Here is the question. At which strain along [001] under uniaxial stress does the transverse strain of ZnF2 (rutile) reach 1.323 %, within 0.100 %? We answer it with PBE calculations in VASP. There are runs at -3, -1.5, +1.5 and +3 %. Those are the only settings we can use.

The search begins at −1.5 %, which gives 0.642 %. The value came out too low. What we know is that a crystal that is stretched in one direction usually shrinks across it. So −3 % is the sensible next step. It gives 1.280 %. This meets the target 1.323 % within the tolerance. No more runs are needed.